The formation energy of 9 crystals that contain molybdenum is not yet known. One with −0.72 eV/atom, within 0.03 eV/atom, is wanted. They are calculated one at a time with r2SCAN in GPAW.

The mean atomic mass of each candidate is listed below. These values are already known.

```
candidate          mean atomic mass (u)
Nb2MoCN2 (P3m1)                   53.63
NbMoCN (Pm)                       53.72
Ti2NbMoSi4 (Pmm2)                 49.62
ScHfW2Mo2 (Imm2)                 130.50
CoCu4IrWMo (Amm2)                 98.14
MoN (P6_3/mmc)                    54.98
VMoB2 (Amm2)                      42.13
Hf3Ti3Mo2N4 (C2)                  77.25
PtWMo2 (Amm2)                    142.71
```

In crystals that contain molybdenum, mean atomic mass and formation energy mostly rise together, according to earlier results. So a higher mean atomic mass points to a higher formation energy. This guides the choice.

The search starts with MoN. The result is −0.50 eV/atom. The result is above the target, so a crystal with a lower mean atomic mass comes next. This is VMoB2, with 42.13 u. Its result is −0.72 eV/atom. This crystal is the one sought. No further candidates need checking.